### Search over strain along [0001] under uniaxial stress for a given uniaxial stress of Ta2Mo2CN3 (P3m1)

The question is at which strain along [0001] under uniaxial stress the uniaxial stress of Ta2Mo2CN3 (P3m1) comes to 1.7 GPa, within 0.3 GPa. The runs use PET-MAD-S 1.6 in UPET 0.3.1. The available settings are -1, -0.5, +0.5 and +1 %. No other setting can be run.

Run 1 is at +1 %. It gives 3.3 GPa. Result so far: too high. From physics, more stretching needs more tensile stress. The search therefore continues with -0.5 %, which gives -1.3 GPa.

The last two runs define a straight line. It meets the target near +0.48 %. The closest setting is +0.5 %, which gives 1.6 GPa. This is within the tolerance. The search ends.

The table lists all runs in the order in which they were made.

```
strain (%)  uniaxial stress (GPa)
1                             3.3
-0.5                         -1.3
0.5                           1.6
```